This search covers 11 crystals that contain vanadium. The aim is a formation energy of -1.09 eV/atom, within 0.07 eV/atom, calculated with PBEsol in Quantum ESPRESSO, one crystal after another. The table lists the volume per atom of every candidate, taken from earlier calculations.

\begin{tabular}{lrr}
\hline
candidate & structure & volume per atom (Å³) \\
\hline
VGaFe2 & Heusler & 11.22 \\
HfV2SiO8 & I-4 & 9.41 \\
TaVWC2 & R3m & 11.25 \\
V3Si & Pm-3n & 12.56 \\
TiTaVSi6 & P2 & 13.53 \\
HfV2WN4 & P3m1 & 9.62 \\
Ta2VN3 & R32 & 9.95 \\
V2TlS2 & I4/mmm & 18.23 \\
V6CN5 & P2/m & 8.50 \\
VAlRe2 & F-43m & 13.97 \\
VGaO4 & Cmmm & 9.80 \\
\hline
\end{tabular}

For crystals that contain vanadium, earlier results link a larger volume per atom to a higher formation energy in most cases. That guides which candidate comes next.

We start with TiTaVSi6 and get -0.61 eV/atom. Too high. We pick TaVWC2 with a smaller volume per atom of 11.25 Å³ and obtain -0.42 eV/atom. TaVWC2 breaks the expected trend and moves the value away from the target. We note that the volume per atom is not everything and continue. Since the value is too high, we try V6CN5, which has a smaller volume per atom (8.50 Å³). Result: -1.10 eV/atom. This is the crystal we want, and the search ends.